The task is to find, among 8 crystals of space group P6_3mc, one with a minimum direct gap of 3.2 eV ± 0.1 eV. The candidates are calculated one after another with TASK in GPAW 26.7.0. All calculations used structures previously relaxed with r2SCAN.

The following table gives the known mean atomic mass of every candidate.

| candidate | mean atomic mass (u) |
|---|---|
| Sc2BN3 | 23.79 |
| LiBeSb | 45.90 |
| Al2BN3 | 17.80 |
| LiMgSb | 51.00 |
| ZnS | 48.72 |
| LiCdSb | 80.37 |
| In2BN3 | 47.08 |
| LiZnSb | 64.69 |

For crystals of space group P6_3mc, earlier results suggest that a higher mean atomic mass usually comes with a smaller minimum direct gap, so the choice follows that trend. The calculation for Al2BN3, the first candidate, gives a minimum direct gap of 5.8 eV. Since the value exceeds the target, we turn to a crystal with a higher mean atomic mass, ZnS (48.72 u). Its result is 3.8 eV. The last two points, taken on a straight line, give about 58.00 u as the mean atomic mass for the target. The nearest remaining crystal is LiZnSb, at 64.69 u, and it yields 1.3 eV. Joining the last two results by a straight line gives a mean atomic mass of about 52.55 u for the target. Among those left, LiMgSb is closest, at 51.00 u, and it gives 3.2 eV. This crystal is the one sought, and the search ends.